**The pressure at which H7C11N (P2_1/c) attains a given lattice parameter a**

A search was made for the pressure at which the lattice parameter a of H7C11N (P2_1/c) equals 9.324 Å to within 0.040 Å, using MACE-MPA-0+D3(BJ) as implemented in MACE 0.3.16. Calculations are available only at 0, 1, 2 and 4 GPa, so the search is confined to these settings.

The value obtained at 0 GPa, the starting point, is 9.587 Å. It is known that pressure usually shortens the lattice parameters. As the result so far was too high, the search continued with 2 GPa, yielding 9.153 Å.

The straight line connecting the two latest results crosses the target at about 1.2 GPa, and the nearest available choice, 1 GPa, gives 9.343 Å. This is close enough to the target of 9.324 Å, and the search ended after three runs.